We sought the biaxial strain in the (010) plane at which the density of GeSn2Pb3 (Imm2) reaches 6.97 g/cm³, within 0.02 g/cm³, using r2SCAN calculations in VASP. Runs can be carried out only at 0, +1.5, +3 and +4.5 %, with no intermediate settings.

The search starts at 0 % with a result of 7.10 g/cm³.

So far the value is too high. It is known that stretching a crystal usually lowers its density, and the search therefore continues with +3 %, for which we obtain 6.82 g/cm³.

From a straight line through the last two points, the target should lie at roughly +1.4 %. The run at +1.5 %, the nearest setting available, yields 6.96 g/cm³.

The value is within the tolerance, which ends the search.

The table below lists all of the runs described above, in the order in which they were carried out.

```json
[
  {"strain (%)": 0, "density (g/cm³)": 7.10},
  {"strain (%)": 3, "density (g/cm³)": 6.82},
  {"strain (%)": 1.5, "density (g/cm³)": 6.96}
]
```